The question is which of 11 crystals that contain manganese has a density of 9.555 g/cm³, within 0.300 g/cm³. The density is calculated for one candidate at a time with PBEsol in VASP 6.6.1. The candidates are listed below with their mean atomic mass, which is known beforehand.

| candidate | mean atomic mass (u) |
|---|---|
| MnAl2Ni3 (I4/mmm) | 47.50 |
| MnFe2Co4Ni5 (Pmmm) | 57.99 |
| MnFePd6 (P4/mmm) | 93.66 |
| SrMnCO2 (Pmmm) | 37.31 |
| Mn5Co9 (P3m1) | 57.51 |
| MnNiSi (Pnma) | 47.24 |
| Hf2MnNi (P4/mmm) | 117.65 |
| Mn3Zn4Re (P4/mmm) | 76.57 |
| Mn4Al3 (I4/mmm) | 42.96 |
| MnFePt6 (I4/mmm) | 160.16 |
| CeMnAsO (P4/nmm) | 71.49 |

The selection relies on a trend found earlier for crystals that contain manganese: a higher mean atomic mass mostly accompanies a higher density.

For MnAl2Ni3, the first candidate, the calculation gives 6.753 g/cm³.

The result falls short of the target. The next candidate is therefore Mn3Zn4Re, whose mean atomic mass is higher at 76.57 u. Its result is 9.655 g/cm³.

Since this crystal matches the target of 9.555 g/cm³, the search concludes with it.